We search for the biaxial strain in the (001) plane at which the elastic constant C13 of TiSi3C4 (P-4m2) reaches 141.16 GPa within 0.90 GPa, using PBEsol calculations in Quantum ESPRESSO. The available settings are limited to -2, -1, 0, +1 and +2 %.

At 0 %, the first calculation yields 139.07 GPa. The value falls short of the target. To find the direction, we run a second calculation at +2 %, which gives 130.40 GPa. The last step went the wrong way, so we move to -1 %, on the other side. This gives 143.65 GPa. None of the available settings gives a result within the tolerance. The results for the neighbours -1 % and 0 % enclose the target of 141.16 GPa, and 0 % lies nearest with 139.07 GPa. Interpolating linearly between them gives roughly -0.5 % for the target.